Search over biaxial strain in the (010) plane for a wanted minimum direct gap of AlGaO3 (Cm)

The minimum direct gap of AlGaO3 (Cm) is to reach 3.129 eV within 0.010 eV. The biaxial strain in the (010) plane needed is found by calculations with PBEsol in GPAW. Geometries come from a relaxation with PBE. Only the settings -3, -2, -1 and 0 % are available for runs.

First run at 0 % gives 3.039 eV. −1 % is tried next, as the first run, made at the outermost setting, came out too low and left settings on one side only. Result: 3.134 eV. That matches 3.129 eV within tolerance, and the search stops here, after two runs.